At which biaxial strain in the (0001) plane does the density of FeNiPt (P3m1) reach 13.68 g/cm³, to within 0.03 g/cm³? Calculations with LDA in SIESTA can answer that. The calculations can only be run at a fixed set of settings: 0, +1, +2 and +3 %.

A first calculation is made at 0 %. It returns 14.00 g/cm³. The result so far is too high, and physics points the way: stretching a crystal usually lowers its density. Moving accordingly to +1 % gives 13.83 g/cm³. By a linear estimate from the last two runs, the target lies near +1.9 %. The run at +2 %, the nearest setting available, gives 13.66 g/cm³. That is within the tolerance, so the search ends after three runs.